Choice of pressure for a target volume per atom in TaCr2 (P6_3/mmc)

Problem: at which pressure does the volume per atom of TaCr2 (P6_3/mmc) reach 13.21 Å³, within 0.05 Å³? Calculations with SevenNet-l3i5 in SevenNet answer this. The calculations are restricted to the settings 0, 5, 10, 15 and 20 GPa.

The search begins at 0 GPa, where the value is 13.92 Å³. With the value too high, the next setting is chosen on the side indicated by physics: pressure lowers the volume per atom. This gives 10 GPa, with the result 13.41 Å³. A line through the last two points meets the target at about 13.9 GPa. The run at 15 GPa, the nearest setting, yields 13.19 Å³. The deviation from the target 13.21 Å³ is within the tolerance. The search ends here.

The following table gives all runs in chronological order.

```
pressure (GPa)  volume per atom (Å³)
0                              13.92
10                             13.41
15                             13.19
```